Using PBE in VASP 6.6.1, we look for the biaxial strain in the (001) plane at which GeBiSbTe4 (C2/m) has a strain normal to the plane of 2.3 %, give or take 0.2 %. We can only run the calculation at -2, -1, +1 and +2 %.

At +1 %, the first run gives -0.7 %. So far the result is too low. We know that a crystal that is stretched in a plane usually gets thinner across it, and that points the search toward -2 %. The run with -2 % gave 2.2 %. That falls within the tolerance, which finishes the search after two runs.